The question was at which pressure the phonon-limited resistivity at 300 K of WSi2 (I4/mmm) would reach 9.17 μΩ cm, within 0.05 μΩ cm, and we answered it with r2SCAN calculations in the unnamed plane-wave code. Only the settings 0, 2, 4 and 6 GPa are admissible for the calculations.

We started at 0 GPa and got 10.09 μΩ cm. That first run, at the outermost setting, gave a value that was too high. Nothing lay past it, so we went the other way to 4 GPa, and the result was 9.44 μΩ cm. From the last two runs, a linear estimate gave about 5.7 GPa. We could not run exactly there, so we took 6 GPa and got 9.16 μΩ cm. That landed within the tolerance, which ended the search.

All of the runs from above are collected in the table below, first to last.

| pressure (GPa) | resistivity from phonons at 300 K (μΩ cm) |
|---|---|
| 0 | 10.09 |
| 4 | 9.44 |
| 6 | 9.16 |